Identification of a crystal with the required shear modulus among crystals that contain gallium

Which of 9 crystals that contain gallium has a shear modulus of 66 GPa, within 1 GPa? Candidates are calculated one after another with PBEsol in VASP 6.6.1.

From previous calculations, the formation energy is available for each candidate. These values are given below.

```
candidate,formation energy (eV/atom)
GaIn2As2P (I-4m2),-0.222
Al3GaO6 (R3),-2.847
ScGa2BiO6 (R3),-2.151
Li2GaIr (F-43m),-0.397
AlGa2InP4 (P-42m),-0.379
Al2Ga2SbAs3 (P3m1),-0.284
AlGa2SbP2 (I-4m2),-0.305
Y2GaInN4 (P2/m),-0.887
Ga2InSb3 (P6_3mc),-0.068
```

For crystals that contain gallium, earlier calculations indicate that the shear modulus is mostly lower where the formation energy is higher. Candidates are selected with this in mind. For GaIn2As2P, the first candidate, the shear modulus comes out as 32 GPa. The result is too low. Y2GaInN4, whose formation energy is lower at -0.887 eV/atom, follows and gives 65 GPa. The search among the crystals ends here, since this one fulfils the condition.